Which of 13 crystals of four elements has a minimum direct gap of 0.610 eV, within 0.100 eV? The minimum direct gap is calculated with PBEsol in CP2K, one candidate at a time.

Earlier calculations give the following values of mean nearest-neighbour distance for the candidates.

| candidate | structure | mean nearest-neighbour distance (Å) |
|---|---|---|
| YNbPb2O6 | P4/mmm | 2.1932 |
| HfZn2SiO6 | R3 | 1.8657 |
| CsMo2BiO8 | P-3m1 | 1.9418 |
| Cs4TaGaCl12 | R-3m | 2.5973 |
| WSn3Pb3O12 | R3 | 2.0766 |
| Sc2AlGaSe6 | R3 | 2.5887 |
| Ti2Pt2SeS7 | Cm | 2.3475 |
| Ba2HfSe2S2 | I4/mmm | 2.7487 |
| GeSnTeS | R3m | 2.8352 |
| Ba2ZrGeO6 | Fm-3m | 2.1605 |
| Sr2TiSnO6 | C2/m | 2.0820 |
| Cd2Pb6Se5S3 | Pm | 2.9422 |
| Y2TaN3O | Immm | 2.0530 |

For crystals of four elements, earlier results suggest that a larger mean nearest-neighbour distance usually comes with a smaller minimum direct gap, so the choice follows that trend.

The search begins with Sr2TiSnO6, and the result is 2.813 eV. The result is above the target. The next candidate should have a larger mean nearest-neighbour distance, and Cs4TaGaCl12 (mean nearest-neighbour distance 2.5973 Å) gives 1.062 eV. Linear estimate from the last two results: the target should lie at a mean nearest-neighbour distance near 2.7303 Å. The closest remaining candidate is Ba2HfSe2S2, with 2.7487 Å. Its result is 0.623 eV. Its result lies within the tolerance, so this is the crystal that was looked for.